# Crystals of space group P3m1: selection by band gap

The search covers 10 crystals of space group P3m1, with the goal of a band gap of 2.8 eV to within 0.1 eV. Candidates are calculated one by one with G0W0@PBE as implemented in ABINIT 10.8.3. Before these calculations, the structures had been relaxed with PBE. For all candidates, the mean atomic mass is available in advance, as shown below.

| candidate | mean atomic mass (u) |
|---|---|
| CaGaGeH | 45.9 |
| CaGaSiH | 34.7 |
| Al2BSb2As | 63.9 |
| YAlGaN3 | 37.9 |
| Al2GaN3 | 27.6 |
| YAlO3 | 32.8 |
| ScBN2 | 20.9 |
| Sc2CS | 33.5 |
| CaGaSnH | 57.4 |
| YAlInN3 | 45.5 |

In earlier results for crystals of space group P3m1, those with a higher mean atomic mass mostly had a smaller band gap. The search relies on this trend when choosing candidates.

Starting with CaGaSnH, the search obtains a band gap of 0.6 eV. The result lies below the target, so the search turns to CaGaSiH, whose mean atomic mass of 34.7 u is lower. Its calculated value is 0.8 eV. This is too low, so the next candidate should have a lower mean atomic mass: ScBN2, with 20.9 u. It gives 2.8 eV. For ScBN2, the result of 2.8 eV agrees with 2.8 eV within the tolerance, completing the search after three runs.